# Selection of crystals that contain silicon by minimum direct gap

The question was which of 12 crystals that contain silicon had a minimum direct gap of 0.680 eV, within 0.100 eV. It was answered by PBE+D3(BJ) calculations in SIESTA, one candidate after another.

The mean nearest-neighbour distance of each candidate was known from earlier calculations and is listed below.

```
candidate         mean nearest-neighbour distance (Å)
SiS2 (I-42d)                                   2.1551
ZnSiN2 (R-3m)                                  1.9919
MgSiN2 (P3m1)                                  1.7928
SiSe2 (P6_222)                                 2.3249
CaCdSi2O6 (C2/c)                               1.7599
CaZnSi2O6 (C2/c)                               1.7475
SiC (wurtzite)                                 1.8892
SiSnC2 (P3m1)                                  1.9843
SiO2 (Fd-3m)                                   1.6247
GeSiC2 (P3m1)                                  1.9213
SiS2 (Ibam)                                    2.1571
MgSiN2 (R3m)                                   1.7918
```

In earlier results for crystals that contain silicon, those with a larger mean nearest-neighbour distance mostly had a smaller minimum direct gap, and this trend guided the search. First, SiO2 was calculated, giving 6.220 eV. This was too high, so a crystal with a larger mean nearest-neighbour distance came next: SiSe2, with a mean nearest-neighbour distance of 2.3249 Å. It gave 0.734 eV. The search ended here, since this crystal was the one being looked for.